The aim is to find the pressure that brings the mean nearest-neighbour distance of Ti2CS (P6_3/mmc) to 2.1878 Å, with a tolerance of 0.0010 Å. Runs were done with LDA in SIESTA 5.4.2. Only a fixed set of settings can be used for the runs, namely 0, 2, 4 and 8 GPa.

Starting at 0 GPa, the result is 2.2130 Å. The value so far is too high. Since pressure usually brings the atoms closer together, the next run uses 4 GPa, which gives 2.2001 Å. A linear estimate from the last two runs puts the target at about 7.8 GPa. The closest setting available, 8 GPa, was used and gives 2.1880 Å. The result is close enough to the target of 2.1878 Å, and three runs were needed in total.